Question: at which share of Sr replaced by Ba does the effective electron mass of SrSnO3 (I4/mcm) reach 0.127 mₑ, within 0.008 mₑ? We answer this with PBE calculations in VASP. Runs can be done at 0, 25, 75 and 100 % and nowhere else. Any answer has to come from one of these settings.

At 0 %, the first calculation gives 0.285 mₑ. Run one sat at the edge of the available settings. The value it gave was too high. So the search can only move one way from here. Next up is 75 %, which gives 0.264 mₑ. We moved in the right direction but fell short. So we go on to 100 %. The result is 0.128 mₑ. The result falls within the tolerance. The search is done, with three runs in total.